Exercise: at which biaxial strain in the (001) plane does the in-plane stress of MgZn2O3 (Cmc2_1) reach -6.491 GPa, within 0.600 GPa? Calculations with PBEsol in VASP 6.6.1 answer this. We may compute the crystal at -3, -1.5, +1.5 and +3 % and at no other setting.

Start at -1.5 %: the result is -3.173 GPa.
The value is too high. We know that more stretching needs more tensile stress, so -3 % is the setting to try, and it yields -6.626 GPa.
The result meets the target -6.491 GPa within the tolerance, so no further run is needed.